## Which of the crystals that contain copper had the wanted minimum direct gap

Which of 12 crystals that contain copper had a minimum direct gap of 1.78 eV, within 0.05 eV? The minimum direct gap was calculated for one candidate at a time with LDA in CP2K 2026.2.

Below are the candidates together with their volume per atom, as found in earlier calculations.

| candidate | structure | volume per atom (Å³) |
|---|---|---|
| Ga5CuSe8 | P-42m | 22.71 |
| CuBiO2 | Pma2 | 16.03 |
| GaCuO2 | R-3m | 10.73 |
| AlCuF4 | P-43m | 12.78 |
| AlGaCu2Se4 | I-4 | 20.99 |
| Al2CuPSe2 | I-4m2 | 20.57 |
| CuBiAsCl | P3m1 | 25.90 |
| CuSbF4 | R-3m | 12.95 |
| ScGaCu2O4 | P-3m1 | 11.49 |
| YGaCu2S4 | I-4 | 19.73 |
| CuBiSeO | P4/nmm | 16.76 |
| AlInCu2O4 | R-3m | 11.51 |

Earlier results for crystals that contain copper showed that those with a larger volume per atom mostly had a smaller minimum direct gap, and this guided the choice.

The first candidate was AlInCu2O4, with a minimum direct gap of 1.38 eV. That was too low, so the next candidate had a smaller volume per atom: GaCuO2, with 10.73 Å³. It gave 1.78 eV. This was the crystal in question, since its value lay within the tolerance of the target.